Finding the share of N replaced by C at which HfN (rock salt) reaches a target mean nearest-neighbour distance

Calculations with SCAN in VASP are used to find the share of N replaced by C at which the mean nearest-neighbour distance of HfN (rock salt) equals 2.3048 Å to within 0.0030 Å. Within this work, runs are possible at 0, 25, 50, 75 and 100 % and at no other settings.

First, 0 % is tried, giving 2.2474 Å.

Because the opening run already used the outermost setting and came out too low, the search could move in one direction only. The next run used 25 %, with the result 2.2617 Å.

The last step went the right way but not far enough, so the next run is at 50 %, further on. It gives 2.2744 Å.

Since the last step did not go far enough, 75 % comes next, giving 2.2916 Å.

The last two runs, joined by a straight line, place the target at about 94 %. At 100 %, the nearest setting to that, the result is 2.3064 Å.

Since this result is close enough to the target of 2.3048 Å, the search ends.